### Matching a required density of states near the Fermi level within a set of crystals that contain tantalum

Calculations with LAK in VASP were run on one candidate at a time to find which of 10 crystals that contain tantalum had a density of states near the Fermi level of 0.478 states/eV per atom, within 0.010 states/eV per atom. The geometries had been relaxed with a different method, PBE, prior to these calculations. For each candidate, the mean atomic mass was known beforehand:

```
candidate,mean atomic mass (u)
Ba2HfTaO6 (P4/mmm),73.0
Ta2N (P6_3/mmc),125.3
Ta2W2Mo (I4mm),165.1
Ta2MoSi6 (Immm),69.6
TaGeSnC (Pmm2),96.1
TiTaSi2 (Cmmm),71.2
TaW2Si6 (Fmmm),79.7
HfTa2WSi4 (Pm),104.6
HfTa (Cmmm),179.7
TaNb2WC4 (R3m),74.8
```

Earlier results for crystals that contain tantalum showed that those with a higher mean atomic mass mostly had a higher density of states near the Fermi level. This guided the choice of candidates.

HfTa2WSi4 was calculated first and gave 0.409 states/eV per atom. Since the last result fell short of the target, Ta2N was tried next, as its mean atomic mass of 125.3 u was higher. It gave 0.481 states/eV per atom. This crystal was within the tolerance of the target, and the search ended after two runs.